This entry determines, by PBEsol calculations in Quantum ESPRESSO, the biaxial strain in the (0001) plane at which ScAuO2 (P6_3/mmc) attains a c-axis lattice thermal conductivity at 300 K of 14.63 W/(m K) within 0.10 W/(m K). I can only run calculations at the following settings: -1, -0.5, +0.5 and +1 %.

The first run, at -1 %, gives 13.92 W/(m K). I began at an extreme setting, and the value came out too low. That leaves the settings on a single side, and of these I take +0.5 % next. The result is 15.71 W/(m K). The linear estimate through the last two points is -0.41 %. Taking the nearest available setting, -0.5 %, I obtain 14.67 W/(m K). This is within the tolerance, so I stop here.